The goal is a volume per atom of 25.338 Å³ for TlBiS2 (R-3m), give or take 0.020 Å³. The question is what strain along [11-20] under uniaxial stress gets there. We use LDA calculations in SIESTA to find out. Runs were possible at a fixed set of settings only. These were -3.6, -2.4, -1.2 and 0 %.

A first calculation at 0 % gives 25.424 Å³.

The search tries -1.2 % next and gets 25.332 Å³. The reason for this choice is simple. The value was too high, and stretching a crystal usually gives it more volume. That meets the target of 25.338 Å³, so the search is over.